Target Debye temperature: candidates among crystals that contain nitrogen

The aim is to find, among 9 crystals that contain nitrogen, one with a Debye temperature of 1000.6 K to within 40.0 K. Each candidate is calculated in turn with GFN1-xTB in tblite 0.8.0. The mean atomic masses of the candidates, known in advance, are:

```json
[
  {"candidate": "Ga2In2AsN3 (Pm)", "mean atomic mass (u)": 61},
  {"candidate": "Si2PbN4 (I-42d)", "mean atomic mass (u)": 46},
  {"candidate": "TiSi5N8 (R-3m)", "mean atomic mass (u)": 21},
  {"candidate": "HfSi5N8 (R-3m)", "mean atomic mass (u)": 31},
  {"candidate": "B3As2N (Cmc2_1)", "mean atomic mass (u)": 33},
  {"candidate": "B3PN2 (Imm2)", "mean atomic mass (u)": 15},
  {"candidate": "Al2Ga4As5N (P3m1)", "mean atomic mass (u)": 60},
  {"candidate": "BN (zinc blende)", "mean atomic mass (u)": 12},
  {"candidate": "B4AsPN2 (P1)", "mean atomic mass (u)": 22}
]
```

For crystals that contain nitrogen, earlier results link a higher mean atomic mass to a lower Debye temperature in most cases. Candidates are picked with this in mind. Starting with HfSi5N8, we obtain 829.5 K. The result falls short of the target. We move to a lower mean atomic mass and take B4AsPN2 (22 u), which yields 782.9 K. The result for B4AsPN2 moved away from the target, against the rule of thumb, so the mean atomic mass is not all that counts. The search continues. To raise the value, the next candidate has a lower mean atomic mass. This is B3PN2 at 15 u, giving 1391.6 K. Linear estimate from the last two results: a mean atomic mass of about 19 u. The nearest remaining candidate, TiSi5N8 at 21 u, gives 1011.3 K. This crystal falls within the tolerance and is therefore the match. The search took four runs.